Task: among 10 crystals that contain barium, find one with a mean nearest-neighbour distance of 1.95 Å, within 0.04 Å. Each candidate is calculated separately with LAK in VASP. Each candidate's mean atomic mass is given below. It does not need to be calculated:

```
candidate                 mean atomic mass (u)
BaB6 (Pm-3m)                                29
Ba2ZrO4 (I4/mmm)                            61
BaSrPt10 (P6/mmm)                          181
BaF2 (fluorite)                             58
BaHfAl2O6 (P4/mmm)                          47
BaWO3 (cubic perovskite)                    74
Ba2YNbO6 (Fm-3m)                            55
Ba3SeO2 (P-3m1)                             87
BaTiO3 (Amm2)                               47
Ba2SrPbO (P4/mmm)                          117
```

For crystals that contain barium, the mean atomic mass and the mean nearest-neighbour distance mostly rise together in earlier results, with a higher mean atomic mass going with a larger mean nearest-neighbour distance. The choice below follows this. As a first candidate, BaWO3 gives 2.21 Å. With the value above the target, BaHfAl2O6 is chosen for its lower mean atomic mass of 47 u. It yields 2.00 Å. That is too high, so the next candidate should have a lower mean atomic mass: BaB6, with 29 u. It gives 1.97 Å. Since the result lies within the tolerance, the search is over and this crystal is the one sought.